Target density of states near the Fermi level for YTi2S4I (P4/mmm): search over biaxial strain in the (001) plane

For YTi2S4I (P4/mmm), the biaxial strain in the (001) plane giving a density of states near the Fermi level of 0.645 states/eV per atom within 0.004 states/eV per atom is located by calculations with LDA in GPAW 26.7.0. All structures were relaxed with r2SCAN before these calculations. Calculations are available only at the following settings: -3, -2, -1 and 0 %.

Starting at 0 %, the calculation returns 0.632 states/eV per atom. The first run used the extreme setting at one end of the available range, and its value was already too low. Only settings on one side of it could therefore raise the value, and the next run used -2 %, which gave 0.686 states/eV per atom. Between -2 % and 0 %, where the target lies, the next run is made at -1 %. It gives 0.654 states/eV per atom. The search ends without a match. The settings -1 % and 0 % are adjacent, and their results bracket the target of 0.645 states/eV per atom, yet both fall outside the tolerance. The closest result, 0.654 states/eV per atom, belongs to -1 %. A straight line between the two results meets the target at approximately -0.6 %.